Which of 13 crystals of two elements has a density of 5.3 g/cm³, within 0.3 g/cm³? Candidates are run in turn with PBE in VASP 6.6.1.

Candidates and their known mean atomic masses:

```
candidate           mean atomic mass (u)
Ni3Cu5 (P2/m)                         62
NbMo (P4/mmm)                         94
FeGe (P6_3/mmc)                       64
YbTe (rock salt)                     150
Cu3O4 (Fd-3m)                         36
Si11C5 (Pm)                           23
TbBi (rock salt)                     184
CrF3 (R-3c)                           27
LuHg (CsCl type)                     188
AlGa3 (P4/mmm)                        59
CuPd (P4/mmm)                         85
CoCu3 (Pmmm)                          62
TaMo3 (Cu3Au type)                   117
```

For crystals of two elements, earlier results link a higher mean atomic mass to a mostly higher density. The next candidate is chosen on that basis.

1. The first candidate is TbBi. Its density comes out as 9.3 g/cm³.
2. This is too high, so a crystal with a lower mean atomic mass is next: TaMo3, with 117 u. It gives 11.6 g/cm³.
3. The value for TaMo3 went the wrong way, which shows that mean atomic mass is not all that counts. The search proceeds. Since the result is above target, Si11C5 is chosen for its lower mean atomic mass of 23 u. It gives 2.7 g/cm³.
4. Fitting a straight line to the last two results gives a mean atomic mass near 50 u. AlGa3, with 59 u, is closest among those left and returns 5.4 g/cm³.

That matches the target of 5.3 g/cm³, so this crystal is the one sought. The search is complete after four runs.